At which pressure does the minimum direct gap of CsCl (CsCl type) reach 5.19 eV, within 0.01 eV? We answer this with calculations using PBEsol in Quantum ESPRESSO. Runs are available at 0, 0.5, 1, 1.5 and 2 GPa and at no other settings.

Our starting point is 0 GPa, which gives 5.23 eV.

The value from the first run, made at the end of the range, is too high. The remaining settings all lie on one side, so 0.5 GPa comes next. It yields 5.19 eV. That is within the tolerance, and no further runs are needed.